The aim is to find the strain along [0001] under uniaxial stress at which Ge3Sn3As8 (R3) has a volume per atom of 25.99 Å³, to within 0.02 Å³. Each trial setting is calculated with PBE using VASP 6.6.1. Runs are available at -3, -2, -1 and 0 % and at no other settings.

A first calculation at 0 % returns 26.11 Å³.
The value obtained so far is too high. Since stretching a crystal usually gives it more volume, the next run uses −1 %, which gives 25.99 Å³.
The result is close enough to the target of 25.99 Å³, and no further runs are needed.